Strain along [001] under uniaxial stress needed for a chosen mean nearest-neighbour distance in Sc2AlInN4 (P4/mmm)

Which strain along [001] under uniaxial stress brings the mean nearest-neighbour distance of Sc2AlInN4 (P4/mmm) to 2.089 Å within 0.001 Å? Runs with PET-OMAD-S in UPET 0.3.1 answer this. The search is limited to -1.5, -1, -0.5 and 0 %. Runs at other settings are not possible.

First run: −0.5 %, giving 2.098 Å. The current value is too high, and stretching a crystal usually moves its atoms apart. We therefore try −1 % and get 2.093 Å. A straight line through the last two points gives about −1.40 %. The nearest available setting is −1.5 %. It yields 2.089 Å. This lies within the tolerance of the target. The search took three runs.

The table below lists all runs in the order they were made.

```
strain (%)	mean nearest-neighbour distance (Å)
-0.5	2.098
-1	2.093
-1.5	2.089
```